**Searching crystals of space group C2/m for a target Debye temperature**

Which of 11 crystals of space group C2/m has a Debye temperature of 456.92 K, to within 20.00 K? Calculations with MACE-MPA-0 in MACE 0.3.16, one candidate at a time, answer this.

From previous calculations, the volume per atom of each candidate is as follows.

| candidate | volume per atom (Å³) |
|---|---|
| Y2ScAu3O6 | 16.159 |
| NbAl5C6 | 10.292 |
| ZnSiO3 | 9.890 |
| K4AgAuBi2 | 36.413 |
| Ba2Cu2O3 | 21.936 |
| TaNbRe2 | 16.284 |
| Mg2CdHg3O6 | 15.023 |
| Sc2Sn2O7 | 14.833 |
| Sc3AlIn2N6 | 11.535 |
| HfTi5N6 | 9.981 |
| Co6Pd | 11.667 |

Earlier results for crystals of space group C2/m show that those with a larger volume per atom mostly have a lower Debye temperature, which guides the choice. For Mg2CdHg3O6, the first candidate, the calculated Debye temperature is 241.47 K. This is below the target, so we move to a crystal with a smaller volume per atom, namely ZnSiO3 (9.890 Å³), which gives 523.89 K. The linear estimate from the last two results is a volume per atom of about 11.107 Å³. The closest remaining candidate is Sc3AlIn2N6, at 11.535 Å³, which gives 654.77 K. The result for Sc3AlIn2N6 has moved away from the target, against the rule of thumb, so the volume per atom is clearly not all that counts. The search continues. Since the value is too high, a crystal with a larger volume per atom comes next. That is Sc2Sn2O7, at 14.833 Å³, and it yields 386.37 K. Since the value is too low, a crystal with a smaller volume per atom comes next. That is Co6Pd, at 11.667 Å³, and it yields 466.08 K. That makes this the crystal we were after, and the search is complete.